With MACE-MPA-0 in MACE, 10 crystals that contain selenium are calculated one at a time until a density within 0.100 g/cm³ of 4.878 g/cm³ is found.

For each candidate the mean atomic mass is known in advance. The table gives these values.

| candidate | mean atomic mass (u) |
|---|---|
| ZnAlSeN (R3m) | 46 |
| HgSnTeSe (Pmm2) | 131 |
| ZrSe2 (fluorite) | 83 |
| HfTi3Se8 (I-42m) | 79 |
| CoNiSeS (P-6m2) | 57 |
| Mg2HgSe3 (Imm2) | 81 |
| Zr2SiGeSe8 (Pmmm) | 76 |
| ZnPb3Se2S2 (P3m1) | 114 |
| HfWTe2Se2 (P2/m) | 129 |
| LaCu2BiSe2O2 (P4mm) | 83 |

Earlier work on crystals that contain selenium shows that a higher mean atomic mass is mostly found together with a higher density, and this is used to direct the search.

1. Candidate 1: ZnPb3Se2S2. Result: 5.773 g/cm³.
2. Too high. Moving to a lower mean atomic mass, the search takes ZrSe2, whose mean atomic mass is 83 u, and obtains 5.788 g/cm³.
3. For ZrSe2 the value moved in the wrong direction. The mean atomic mass is thus not the only factor, and further candidates are calculated. Since the value lies above the target, Zr2SiGeSe8 is chosen for its lower mean atomic mass of 76 u. Its result is 5.018 g/cm³.
4. Since the value lies above the target, CoNiSeS is chosen for its lower mean atomic mass of 57 u. Its result is 6.712 g/cm³.
5. The outcome for CoNiSeS runs counter to the expected tendency. Clearly more than the mean atomic mass matters here. The search is continued. Since the value lies above the target, ZnAlSeN is chosen for its lower mean atomic mass of 46 u. Its result is 4.899 g/cm³.

This crystal is therefore the one sought, and no further candidates are examined.